Searching among crystals of space group Fmm2 that contain nitrogen for a set value of density

Among 11 crystals of space group Fmm2 that contain nitrogen, which one has a density of 5.912 g/cm³? The tolerance is 0.070 g/cm³. Candidates are calculated one after another with PBE+D3(BJ) in VASP 6.6.1. For every candidate, the mean atomic mass is known in advance. It is listed below.

\begin{tabular}{lr}
\hline
candidate & mean atomic mass (u) \\
\hline
AlB6SbN6 & 21 \\
AlB6PN6 & 15 \\
AlB7N8 & 13 \\
Zr2TiSnN4Cl4 & 46 \\
AlB4N5 & 14 \\
B6SbN7 & 20 \\
ZrHf2TiBr4N4 & 73 \\
AlB6AsN6 & 18 \\
InB6N7 & 20 \\
AlB6N7 & 14 \\
ScB6N7 & 15 \\
\hline
\end{tabular}

For crystals of space group Fmm2 that contain nitrogen, earlier results link the mean atomic mass and the density. Where the mean atomic mass is higher, the density is mostly higher. This guides the selection.

We start with Zr2TiSnN4Cl4. The calculation gives 3.999 g/cm³.

Too low, so we move to a higher mean atomic mass. The candidate is ZrHf2TiBr4N4, at 73 u. The calculation yields 5.915 g/cm³.

This is the crystal that was looked for. No further candidates need to be checked.